At what shear strain between [100] and [010] does Cd5Se3S2 (C2/m) arrive at a mean nearest-neighbour distance of 2.7155 Å, give or take 0.0030 Å? The search below answers this with MACE-MPA-0 calculations in MACE. Runs are available at 0, +2.25, +4.5 and +6.75 % and at no other settings.

The first run, at 0 %, gives 2.7668 Å.

The search began at the edge of the range, where the result turned out too high. That narrowed the options to settings on one side only, and the following run, with +2.25 %, gives 2.7552 Å.

That moved in the right direction without quite getting there, and a run further on at +6.75 % gives 2.7159 Å.

That falls inside the tolerance, which brings the search to a close.